Screening crystals that contain barium for a given formation energy

Among 14 crystals that contain barium, one with a formation energy of -2.35 eV/atom within 0.09 eV/atom is sought. Each candidate is calculated separately using HSE06 in VASP 6.6.1. Values of the mean nearest-neighbour distance from earlier calculations are available for the candidates and are summarised below.

| candidate | structure | mean nearest-neighbour distance (Å) |
|---|---|---|
| Ba6GeO8 | Fm-3m | 2.3562 |
| Ba2TiSnO6 | Fm-3m | 2.1626 |
| Ba2TiPbO6 | Fm-3m | 2.1736 |
| BaSnO3 | cubic perovskite | 2.2332 |
| BaMg2AsP | P3m1 | 2.7743 |
| BaSrSnO4 | Cmc2_1 | 2.1901 |
| Ba2ScTaO6 | Fm-3m | 2.1896 |
| Ba4BiPO | I4mm | 2.8935 |
| Ba2HfTiO6 | P4/mmm | 2.1674 |
| BaSrScSbO6 | R3 | 2.1447 |
| BaCaSn2O6 | P4/mmm | 2.1992 |
| BaCa2PbBiSbS | I4mm | 2.9113 |
| BaLiCuO2 | P-4m2 | 1.9783 |
| Ba2TaAlO6 | Fm-3m | 2.1450 |

The choice was guided by earlier results for crystals that contain barium, in which a larger mean nearest-neighbour distance mostly comes with a higher formation energy. Starting with BaCa2PbBiSbS, the calculated formation energy is -1.11 eV/atom. The value is above the target, and Ba6GeO8, with a smaller mean nearest-neighbour distance of 2.3562 Å, is tried next. It gives -2.39 eV/atom. This is the crystal being searched for, and the search ends after two runs.